This section describes a search: at which share of Sc replaced by Al does the formation energy of YSc4N5 (I4/m) come to -1.7857 eV/atom, within 0.0400 eV/atom? The calculations were done with PBEsol, using VASP 6.6.1. Only the settings 0, 25, 50, 75 and 100 % can be computed, and the search is restricted to these values.

A first run at 50 % yields -1.5800 eV/atom. This is too high, and one run does not tell us which way to go, so a second run is made at 100 %. It gives -1.2870 eV/atom. Drawing a straight line through the last two results, we expect the target at about 15 %. The nearest setting we can use is 25 %, and it gives -1.7692 eV/atom. The run at 25 %, with -1.7692 eV/atom, is within tolerance, so 25 % is the answer. In total we needed three runs.